We search for the biaxial strain in the (0001) plane at which the in-plane stress of CaCd2P2 (P-3m1) reaches −1.300 GPa within 0.300 GPa, using PET-MAD-S 1.6 calculations in UPET. The available settings are limited to -2, -1, +1 and +2 %.

A first run at +2 % gives a value of 2.486 GPa. So far the result is too high. From physics, more stretching needs more tensile stress. This points to −1 %, and the run gives −1.406 GPa. This satisfies the tolerance, and the search concludes.